The question is simple to state: what strain along [100] under uniaxial stress gives SiGe7 (Cm) a mean nearest-neighbour distance of 2.433 Å, to within 0.001 Å? Calculations with PET-OMAD-S in UPET provide the answer. I can only run the calculation at the following settings: 0, +0.75, +1.5 and +2.25 %.

A run at 0 % comes first, and it yields 2.426 Å. My result is too low at this point. Since stretching a crystal usually moves its atoms apart, the next setting should be +0.75 %. It gives 2.430 Å. From the last two runs, a straight line suggests about +1.31 %. I take +1.5 %, the nearest available setting, which gives 2.433 Å. The result is close enough to the target, so I end the search after three runs.